We vary the number of layers for WSe2 (P6_3/mmc). The goal is a band gap of 1.619 eV, within 0.020 eV. The calculations use r2SCAN+rVV10 in VASP 6.6.1. The structures used here come from an earlier relaxation with rVV10. The calculations can be done only at 1, 2, 3 and 4 layers.

The first setting tried is 3 layers. It yields 1.251 eV.
Too low so far. A single run cannot show the direction. We therefore try 4 layers, which gives 1.179 eV.
The last step went the wrong way. So the next run is at 1 layer, on the other side. It gives 1.615 eV.
The tolerance is met. The search took three runs in total.